For Co3S4 (Fd-3m), we searched for the biaxial strain in the (001) plane at which the volume per atom equals 13.55 Å³ to within 0.03 Å³, using PBEsol as implemented in SIESTA. Only the settings -2, -1, 0, +1 and +2 % are accessible in these calculations.

The search begins at 0 %, with a result of 13.86 Å³. At this point the value is too high. It is known that stretching a crystal usually gives it more volume. Following this, we chose −1 %, which gives 13.72 Å³. Fitting a straight line to the last two points gives an estimate of about −2.2 %. The next run is at the nearest available setting, −2 %, and gives 13.57 Å³. This is within the tolerance of the target, and the search ends here.